**Searching point defects in crystals that contain lead for a target defect formation energy**

The aim is to find, among 8 point defects in crystals that contain lead, one with a defect formation energy of 2.823 eV (tolerance 0.100 eV). Each candidate is calculated in turn with r2SCAN in VASP 6.6.1.

Each candidate's outward shift of the neighbours, from earlier calculations:

```
candidate    crystal structure                                             defect  mean outward shift of neighbours (Å)
ZnPd6Pb                 P4/mmm  Zn-on-Pd antisite (site 2 of 2), cell of 32 atoms                                -0.023
PbSnS2                    Amm2                 S-on-Pb antisite, cell of 24 atoms                                 0.061
PbSb2O6                  P-31m                       Sb vacancy, cell of 26 atoms                                 0.238
PbF2                      Pnma          F vacancy (3-fold site), cell of 23 atoms                                -0.076
Pb5Se2S3                  R-3m          S vacancy (site 1 of 2), cell of 29 atoms                                -0.068
Sn2Pb3Te4Se                R3m  Se-on-Sn antisite (site 2 of 2), cell of 30 atoms                                 0.041
Pb2TeS                    R-3m                 S-on-Te antisite, cell of 28 atoms                                -0.124
SnPb2Se3                 P-3m1                       Pb vacancy, cell of 23 atoms                                 0.175
```

For point defects in crystals that contain lead, earlier results mostly pair a larger outward shift of the neighbours with a higher defect formation energy, and this guides the search.

For the S-on-Te antisite in Pb2TeS, the first candidate, the result is -0.197 eV.

Since the value is too low, we pick the Zn-on-Pd antisite in ZnPd6Pb with its larger outward shift of the neighbours (-0.023 Å) and obtain -0.831 eV.

With the Zn-on-Pd antisite in ZnPd6Pb, the value went the wrong way, which shows that the outward shift of the neighbours is not the only factor. We go on. Since the value is too low, we pick the S-on-Pb antisite in PbSnS2 with its larger outward shift of the neighbours (0.061 Å) and obtain 2.799 eV.

The target, 2.823 eV, is met within tolerance, so the search ends with this crystal after three runs.